Which of 12 crystals that contain oxygen has a minimum direct gap of 6.8 eV, within 0.2 eV? To find out, the minimum direct gap was calculated for one candidate after another with G0W0@PBE in VASP 6.6.1. Before these calculations, the structures were relaxed using a different method, r2SCAN.

The mean atomic mass of each candidate is already known and is listed in the table below.

<table>
<tr><th>candidate</th><th>mean atomic mass (u)</th></tr>
<tr><td>SiGe3O8 (C2)</td><td>31.2</td></tr>
<tr><td>HfO2 (P2_1/c)</td><td>70.2</td></tr>
<tr><td>Zr2HfSiO8 (Pm)</td><td>43.1</td></tr>
<tr><td>SnSiO4 (Pmmm)</td><td>35.1</td></tr>
<tr><td>BPO4 (I-4)</td><td>17.6</td></tr>
<tr><td>ZrSO (half-Heusler)</td><td>46.4</td></tr>
<tr><td>Li2TaNbO6 (R3)</td><td>38.4</td></tr>
<tr><td>KCdCO3F (P-6m2)</td><td>32.9</td></tr>
<tr><td>V2Cd2O7 (C2/m)</td><td>39.9</td></tr>
<tr><td>GaIn3O6 (R3)</td><td>51.0</td></tr>
<tr><td>ZnCO3 (R-3c)</td><td>25.1</td></tr>
<tr><td>Ba2CaMoO6 (Fm-3m)</td><td>50.7</td></tr>
</table>

The choice of candidates was guided by earlier results for crystals that contain oxygen, in which a higher mean atomic mass is mostly accompanied by a smaller minimum direct gap.

The calculation for Zr2HfSiO8, the first candidate, gives 4.5 eV.

As this is too low, a crystal with a lower mean atomic mass was needed, and SiGe3O8, at 31.2 u, gives 6.7 eV.

The result is within the tolerance of the target, which means this is the crystal being looked for. The search took two runs.